Which of 11 crystals of space group P2/m that contain copper has a longitudinal speed of sound of 5.630 km/s, within 0.100 km/s, is determined by calculating the longitudinal speed of sound for one candidate at a time with SevenNet-l3i5 in SevenNet.

Values of mean nearest-neighbour distance from earlier calculations are available for all candidates. They are given below.

| candidate | mean nearest-neighbour distance (Å) |
|---|---|
| Co3Ni2Cu3 | 2.48 |
| CoCuAu2Sn4 | 2.66 |
| Co4NiCu2Pt | 2.51 |
| Mg4GaCuO6 | 2.03 |
| Co3Ni4Cu | 2.46 |
| AlInCu2O4 | 1.91 |
| Co3Cu5 | 2.48 |
| AlGaCu2O4 | 1.90 |
| Co2NiCu | 2.48 |
| Co2CuPt | 2.56 |
| CuAgAu2Sn4 | 2.79 |

Among crystals of space group P2/m that contain copper, a larger mean nearest-neighbour distance has mostly gone with a lower longitudinal speed of sound in earlier results. The choice of candidate is guided by this.

Calculation of the first candidate, AlInCu2O4, yields 6.220 km/s. With the result too high, Co3Ni4Cu is calculated next, as its mean nearest-neighbour distance of 2.46 Å is larger. The value obtained is 6.025 km/s. As the last value lies above the target, Co2CuPt, with a larger mean nearest-neighbour distance of 2.56 Å, follows. It yields 4.921 km/s. A straight line through the last two results puts the target at a mean nearest-neighbour distance of about 2.50 Å. Of the remaining candidates, Co4NiCu2Pt comes nearest (2.51 Å) and gives 5.281 km/s. A smaller mean nearest-neighbour distance is sought because the last value is too low. The candidate Co3Ni2Cu3 (2.48 Å) is taken and gives 5.663 km/s. This crystal is therefore the one sought, and the search ends after five runs.